The question is which of 10 crystals of space group Pmn2_1 has a minimum direct gap of 2.0 eV, within 0.1 eV. The minimum direct gap is calculated with r2SCAN in GPAW 26.7.0, one candidate at a time. The input structures had been relaxed with PBE. Below is the mean atomic mass of each candidate, known before the search.

```
candidate,mean atomic mass (u)
MgZnO2,30
Ga2PCl,51
GaAlAs2,62
Al2PCl,30
GaAlN2,31
In2PCl,74
RuAsP,69
Al2SeS,41
In2SeS,85
GeSnO4,43
```

The choice of candidate relies on earlier results for crystals of space group Pmn2_1. In those results, the minimum direct gap is mostly smaller where the mean atomic mass is higher.

Candidate one is GaAlN2. Its calculated minimum direct gap is 3.4 eV. The last result is too high. A higher mean atomic mass should help, so GaAlAs2 (62 u) is calculated. It gives 1.4 eV. The linear estimate for the mean atomic mass is about 53 u. Of the remaining crystals, Ga2PCl is closest, at 51 u. The value is 0.7 eV. The result for Ga2PCl moved away from the target, against the rule of thumb. So the mean atomic mass is not all that counts. The search goes on. Being too low, the result pointed to a crystal with a lower mean atomic mass. That was Al2SeS, at 41 u, with a result of 2.1 eV. The result is within the tolerance of the target. This crystal is the answer, found after four runs.